The question addressed here is which of 9 films that contain gallium has an ionisation energy of 4.506 eV, within 0.060 eV. The ionisation energy is calculated with PBE+D3(BJ) in VASP, one candidate at a time. The crystal structures used here had previously been relaxed with PBE. For each candidate, the band gap has been obtained in earlier calculations. These values are as follows.

| candidate | crystal structure | film | band gap (eV) |
|---|---|---|---|
| Ga2O3(0001) | R-3c | 6.8 Å | 2.9 |
| Al2GaInP4(010) | Cm | 9.9 Å | 1.1 |
| AlGa2As3(11-20) | P3m1 | 10.2 Å | 0.8 |
| Ca4LiGaAs4(010) | Cm | 4.2 Å | 1.0 |
| GaInSb2(11-20) | R3m | 11.4 Å | 0.5 |
| GaAlN2(010) | Cm | 7.9 Å | 2.1 |
| AgGaS2(110) | I-42d | 6.1 Å | 1.9 |
| Ga4InAs5(100) | Imm2 | 8.3 Å | 1.0 |
| AlGa2P3(010) | Imm2 | 5.8 Å | 0.5 |

For films that contain gallium, earlier results indicate that the ionisation energy is mostly higher where the band gap is larger. The choice of the next candidate follows this. For GaAlN2(010), the first candidate, the calculated ionisation energy is 5.697 eV. Since the value is too high, a candidate with a smaller band gap follows, namely Ga4InAs5(100) with 1.0 eV. The calculation gives 4.948 eV. This is too high, so a crystal with a smaller band gap is taken next: GaInSb2(11-20), whose band gap is 0.5 eV. It gives 4.524 eV. The search is complete, since this crystal meets the target, 4.506 eV.